Finding a crystal with a set formation energy among crystals of space group Immm

Aim: among 12 crystals of space group Immm, find one with a formation energy of -0.4645 eV/atom (tolerance 0.1000 eV/atom). Each candidate is calculated in turn with r2SCAN, using VASP.

Mean nearest-neighbour distance for each candidate, from earlier calculations:

```
candidate  mean nearest-neighbour distance (Å)
Ir3RuO8                                   1.96
Sn5Se4S                                   2.97
HfNb3O8                                   2.02
Ti2NbWO8                                  1.98
ZrMo2N3                                   2.15
Ta2Nb3P5                                  2.47
Mg5Zn2O7                                  2.10
Lu2TaN3O                                  2.04
ScIn2N3                                   2.29
Zr4TiN5                                   2.24
LaMg2                                     3.23
Y2ScN3                                    2.35
```

Within crystals of space group Immm, earlier results suggest that a larger mean nearest-neighbour distance mostly means a higher formation energy. Candidates picked with that in mind. Began with ScIn2N3 and got -0.6687 eV/atom. Result below target. Next candidate Y2ScN3, whose mean nearest-neighbour distance of 2.35 Å is larger. It gives -2.0378 eV/atom. Y2ScN3 breaks the rule of thumb, moving away from the target. So the mean nearest-neighbour distance does not settle the matter by itself. Carrying on. Result below target. Next candidate Sn5Se4S, whose mean nearest-neighbour distance of 2.97 Å is larger. It gives -0.4017 eV/atom. Match found: this is the crystal that was looked for. Search closed.